## A target net spin moment per atom in crystals of space group P4mm

Take 13 crystals of space group P4mm. We're looking for a net spin moment per atom of 0.903 μB, to within 0.060 μB. We compute one candidate at a time, with PBE in GPAW. First, the volume per atom of each candidate. These come from earlier calculations.

```
candidate,volume per atom (Å³)
TiTaCoRu,14.686
MnGaNiAg,14.121
SrCaMn2Bi4,28.832
CeTi2Ge2Sb,21.691
FeCo2Ni,11.180
FeNi,11.380
CrFeNiPt,12.629
Mn2ZnPt,14.139
SrCaFe2Bi4,27.595
CeYCu4Si2Ge2,16.816
NbVMo2O10,14.694
FeNiPtW,13.688
MnFeCoNi9,11.158
```

We look at earlier results for crystals of space group P4mm. Those with a larger volume per atom mostly show a smaller net spin moment per atom. So we choose with that in mind. We start with MnFeCoNi9. Its net spin moment per atom comes out at 1.123 μB. Above target. Next is FeNiPtW, whose volume per atom is larger, at 13.688 Å³. We get 0.832 μB. From the last two points, a straight line gives a volume per atom of roughly 13.071 Å³. CrFeNiPt is closest among the rest, at 12.629 Å³. We get 0.898 μB. Good. This is the crystal we wanted.